# Choice of pressure for a set lattice parameter a of YSc2Ga3N6 (P3m1)

The question is at which pressure the lattice parameter a of YSc2Ga3N6 (P3m1) reaches 3.153 Å, within 0.002 Å. Calculations with SevenNet-0 in SevenNet answer it. Runs are available only at the following settings: 0, 3, 6 and 9 GPa.

At 0 GPa the result is 3.170 Å. The result up to now is too high. The relevant fact is that pressure usually shortens the lattice parameters. This points toward 3 GPa. At 3 GPa the value is 3.154 Å. This lies within the tolerance, and the search ends.